Searching crystals of space group Fdd2 for a wanted band gap

Which of 8 crystals of space group Fdd2 has a band gap of 2.71 eV, within 0.10 eV? We calculate the band gap with HSE06@PBE in GPAW, one candidate at a time. Before these calculations, the structures had been relaxed with PBEsol. The table below gives the known mean atomic mass of each candidate.

```
candidate  mean atomic mass (u)
ZrP2S6                    38.39
Cs2Te                    131.14
NaLiH4N2                   7.75
Sr3As4                    80.36
As2O5                     32.83
Sr3P4                     55.25
P2O5                      20.28
ZrSiN2F2                  30.89
```

Among crystals of space group Fdd2, a higher mean atomic mass mostly goes with a smaller band gap, according to earlier results. That helps us pick the next candidate.

1. First candidate: NaLiH4N2. Its band gap is 3.60 eV.
2. Too high. The next candidate should have a higher mean atomic mass. We choose P2O5, whose mean atomic mass is 20.28 u, and get 7.60 eV.
3. The rule of thumb fails for P2O5. Its result is further from the target. Other things matter besides the mean atomic mass. We go on. We are above the target. So we look for a higher mean atomic mass. Cs2Te, at 131.14 u, gives 2.67 eV.

It meets the target within the tolerance. We have found our crystal.